Calculations with r2SCAN in GPAW were made to find at which pressure the lattice parameter a of SnTe (CsCl type) would come to 3.81 Å, with a tolerance of 0.01 Å. No settings other than 0, 2, 4 and 8 GPa could be used for the runs.

A first run was made at 0 GPa. It gave 3.87 Å. So far the result had been too high. It is known that pressure usually shortens the lattice parameters. The search therefore moved to 4 GPa, and this gave 3.77 Å. The last two runs, joined by a straight line, pointed to about 2.4 GPa. The next run was therefore made at 2 GPa, the nearest setting available, and gave 3.82 Å. This result met the target of 3.81 Å within the tolerance, which ended the search after three runs.

For reference, every run of this search is collected below in chronological order.

| pressure (GPa) | a (Å) |
|---|---|
| 0 | 3.87 |
| 4 | 3.77 |
| 2 | 3.82 |